We look for the biaxial strain in the (0001) plane that brings the effective hole mass of Li2TaNbO6 (R3) to 2.14 mₑ, within 0.01 mₑ, using PBEsol calculations in VASP. Only the settings -1.6, -0.8, 0, +0.8 and +1.6 % are available for runs.

The search starts at 0 %, which gives 2.07 mₑ.

Since the value is too low and the direction is not yet known, the next run is at +1.6 %. It gives 2.13 mₑ.

This matches the target of 2.14 mₑ within the tolerance, so the search ends after two runs.